The aim is to find the biaxial strain in the (001) plane at which the maximum zone-centre phonon frequency without LO shift of Li2CN2 (I4/mmm) reaches 2069.15 cm⁻¹, within 0.70 cm⁻¹. Calculations with PBEsol in Quantum ESPRESSO are used to answer this. The choice is limited to -1, -0.5, 0, +0.5 and +1 %, because runs were possible only at these settings.

At 0 %, the first calculation gives 2072.32 cm⁻¹. This lies above the target. To find out which way to go, a second run is made at -1 %, and it gives 2079.59 cm⁻¹.

A straight line through the last two runs reaches the target at about +0.44 %. The nearest available setting is +0.5 %, which gives 2068.72 cm⁻¹. The result lies close enough to 2069.15 cm⁻¹ to count as a match, and the search stopped here.